## Finding the biaxial strain in the (100) plane that gives ScAlGa2O6 (P1) a chosen minimum direct gap

For ScAlGa2O6 (P1), the minimum direct gap depends on the biaxial strain in the (100) plane. The search seeks a minimum direct gap of 3.11 eV, within 0.01 eV. The calculations use VASP 6.6.1 with LDA. The calculations used structures relaxed beforehand with PBEsol. The possible settings are 0, +0.5, +1 and +1.5 %. Values between them were not calculated.

The search starts at 0 %. This gives 3.22 eV. A result that is too high at an extreme setting leaves settings on one side only. The search therefore continued with +0.5 %. This run gave 3.18 eV. By a linear estimate, the target lies at about +1.38 %. The run is made at +1.5 %, the nearest possible setting. It yields 3.10 eV. This is close enough to the target. The search took three runs in all.